Which biaxial strain in the (111) plane brings the volume per atom of CeO2 (fluorite) to 13.92 Å³, within 0.01 Å³? The answer is sought with LAK in VASP. Calculations are available only at the following settings: 0, +0.5, +1 and +1.5 %.

At 0 %, the result is 13.81 Å³. So far the result is too low. It is known that stretching a crystal usually gives it more volume. The search therefore continues with +0.5 % and obtains 13.87 Å³. The last two runs, joined by a straight line, point to about +0.92 %. The run at +1 %, the nearest setting, gives 13.92 Å³. That falls within the tolerance, which ends the search. It took three runs in total.